We want the maximum zone-centre phonon frequency without LO shift of InBAs2 (P-4m2) at 545.3 cm⁻¹, within 2.0 cm⁻¹, and need the biaxial strain in the (001) plane that gets us there. Method: PET-OMAD-S, program: UPET. The available settings are limited to 0, +1.5, +3 and +4.5 %, and the answer must be sought among these.

We started at 0 % and got 566.2 cm⁻¹.
Since the first run already used an extreme setting and its value was too high, the search can only move one way. +3 % is next and gives 549.6 cm⁻¹.
The last step helped but didn't reach the target. Next, +4.5 %, with 541.1 cm⁻¹.
No setting hits the target. +3 % and +4.5 % are neighbours and their results bracket 545.3 cm⁻¹, yet both miss the tolerance. Best of the two is +4.5 % with 541.1 cm⁻¹. Interpolating linearly, the target would be reached at about +3.8 %.